For Ni3PtSi4 (Pm), runs with LDA in SIESTA 5.4.2 were used to locate the pressure that gives a lattice parameter c of 5.537 Å ± 0.004 Å. Calculations are available only at the following settings: 0, 2.5, 5 and 7.5 GPa.

The search begins at 0 GPa, where the result is 5.620 Å. As pressure usually shortens the lattice parameters, and the value obtained so far was too high, the search continued with 5 GPa. The result was 5.563 Å.

A straight line through the last two runs reaches the target at about 7.3 GPa. The nearest available setting is 7.5 GPa, which gives 5.538 Å. The search therefore ends, having required three runs in total.